**Finding the biaxial strain in the (010) plane at which Zr3NbMo2N6 (Cm) has the desired in-plane stress**

This search concerns Zr3NbMo2N6 (Cm): which biaxial strain in the (010) plane brings its in-plane stress to 3.0 GPa, within 0.6 GPa? Each run is a calculation with r2SCAN in VASP. The available settings are limited to -1, -0.5, +0.5 and +1 %, and no runs can be made at other values.

At −1 %, the first calculation yields −6.1 GPa. The value obtained is too low. Physically, more stretching needs more tensile stress. The search accordingly proceeds to −0.5 %, with a result of −3.0 GPa. From a straight line through the last two points, about +0.47 % is expected to meet the target. The nearest setting is +0.5 %, and it gives 2.9 GPa. The result lies within the tolerance of the target value, so the search is complete after three runs.